For MgSe (zinc blende) we search for the share of Mg replaced by Ca that gives a lattice parameter a of 5.96 Å within 0.03 Å. Each run is a PBEsol calculation in VASP. Only 0, 16.7, 83.3 and 100 % are available as settings for a run.

The first run, at 100 %, gives 6.51 Å.
Because the first run already used an extreme setting and its value was too high, the search can only move in one direction. We tried 83.3 % next, which gives 6.41 Å.
The value moved toward the target but did not reach it, so we push on to 16.7 %. The result is 6.03 Å.
Drawing a straight line through the last two points puts the target near 4 %. So we go to 0 %, which gives 5.94 Å.
That meets the target of 5.96 Å within the tolerance, so no further runs are needed.